We look for the strain along [1-100] under uniaxial stress that brings the volume per atom of AlBN2 (P3m1) to 8.105 Å³. A deviation of 0.005 Å³ is allowed. The method is PBEsol, in Quantum ESPRESSO. The choice of setting is limited to -2.25, -1.5, -0.75 and 0 %.

The first run is at 0 %. It gives 8.203 Å³. The value so far is too high. We know that stretching a crystal usually gives it more volume. So the next setting is -0.75 %. It gives 8.170 Å³. A straight line through the last two runs reaches the target at about -2.23 %. The nearest available setting is -2.25 %. It gives 8.104 Å³. This meets the target 8.105 Å³. No further runs are needed.